# Pressure as a control parameter for the lattice parameter a of TaNbCN (Cm)

At which pressure does TaNbCN (Cm) reach a lattice parameter a of 7.721 Å, within 0.002 Å? We determine this by PBE calculations with VASP 6.6.1. For this question, only the settings 0, 1.5, 3, 4.5 and 6 GPa are open to us in the runs.

We start at 0 GPa and obtain 7.743 Å. Known from physics: pressure usually shortens the lattice parameters. With the current value too high, the search moves to 1.5 GPa and obtains 7.731 Å.

A straight line through the last two runs reaches the target at about 2.7 GPa. The nearest available setting is 3 GPa, which gives 7.720 Å. Since this value is within the tolerance, we stop here, after three runs.